## Search over the biaxial strain in the (10-10) plane for a target strain normal to the plane of CrInO3 (R3c)

The aim of this part was to find the biaxial strain in the (10-10) plane at which the strain normal to the plane of CrInO3 (R3c) reached -1.802 %, within 0.200 %. To answer this, calculations were run with MACE-MPA-0 in MACE 0.3.16. For this question, the available settings were -2, -1, +1 and +2 %, and each run used one of these values.

At +1 %, the first calculation gave -0.894 %. At this point the value was too high. From physics, a crystal that is stretched in a plane usually gets thinner across it. Following this, +2 % was run next and gave -1.735 %. This result was close enough to the target of -1.802 %, and the search was stopped after two runs.